Which of these 16 crystals that contain gallium has a band gap of 0.5 eV, within 0.1 eV? I calculate the band gap one candidate at a time, with RPBE in SIESTA. The geometries come from an earlier PBEsol relaxation. I already have the mean atomic mass for each candidate. It is listed here:

```
candidate      structure  mean atomic mass (u)
K2GaAgH6           Fm-3m                    26
AlGa5As6            P31m                    69
Sc3Ta3AlGaN2        Amm2                    80
MgScGaO4             R3m                    29
AlGa3P2N2           P3m1                    41
ScGaN2              P3m1                    36
YGaN2               P3m1                    47
YAl2GaO6              Pm                    31
Mg6ScAl2GaO12         Pm                    23
Mg3AlGaO6            R3m                    24
GaInO3               R32                    47
Ga5InAs6            P31m                    76
Al2Ga5As6N            Cm                    62
Al2GaBiO6             Pm                    43
ScGaN2             P-3m1                    36
AlGa2In2Sb5          R3m                   100
```

Earlier results for crystals that contain gallium show that those with a higher mean atomic mass mostly have a smaller band gap. I use this to choose candidates. The first calculation, for Sc3Ta3AlGaN2, gives 0.0 eV. Below target. The next choice is Ga5InAs6, with a lower mean atomic mass of 76 u, giving 0.5 eV. That matches 0.5 eV, so the search ends here.